The aim was to find the biaxial strain in the (001) plane at which the volume per atom of ZrC (rock salt) came to 13.317 Å³, within 0.050 Å³. The runs used PET-OMAD-S in UPET 0.3.1. Only a fixed set of settings was available for the simulations: -1.5, 0, +1.5 and +3 %.

The initial run was made at 0 % and gave 12.720 Å³.

With the current value too low, the search drew on a basic fact: stretching a crystal usually gives it more volume. Following it, the next run was made at +3 % and gave 13.338 Å³.

The value was within the tolerance of the target, which ended the search after two runs.